## Selecting one of the crystals that contain zinc by its band gap

We want a crystal among 11 crystals that contain zinc whose band gap is 3.19 eV to within 0.07 eV. Each candidate is calculated separately with HSE06@PBE in GPAW. The calculations start from structures that had already been relaxed with r2SCAN.

The mean atomic mass of each candidate is known in advance and given below.

```
candidate            mean atomic mass (u)
MgZnCd2O4 (Pm)                         47
MgZnIn4O8 (F-43m)                      48
CaZn3O4 (I-42m)                        38
Mg3ZnCd2Te6 (Cm)                       94
Zn2BeTeS2 (Imm2)                       55
ZnS (NiAs type)                        49
Zn3SiGe2C3S3 (P31m)                    42
ZnAlGaO4 (I-4)                         32
Zn3SiGe2N6 (C2/m)                      38
Zn4Te3S (Cm)                           85
Mg2ZnCd2HgO6 (Cm)                      53
```

Among crystals that contain zinc, a higher mean atomic mass has mostly gone with a smaller band gap in earlier results, and the search uses this.

1. For Mg3ZnCd2Te6, the first candidate, the calculated band gap is 2.09 eV.
2. The last result is below the target, so Zn4Te3S follows, whose mean atomic mass of 85 u is lower. It yields 1.47 eV.
3. Zn4Te3S goes against the rule of thumb, since its result lies further from the target. The mean atomic mass alone does not decide the outcome. Since the value falls short of the target, we pick ZnS, with a lower mean atomic mass of 49 u. Its result is 1.34 eV.
4. The rule of thumb fails for ZnS, whose result is further from the target. Since the mean atomic mass does not tell the whole story, the search continues. To raise the value, the next choice has a lower mean atomic mass: ZnAlGaO4, with 32 u, giving 4.50 eV.
5. The last result is above the target, so MgZnIn4O8 follows, whose mean atomic mass of 48 u is higher. It yields 3.14 eV.

With this result, the crystal fits the target of 3.19 eV, and no further candidates are needed. The search took five runs.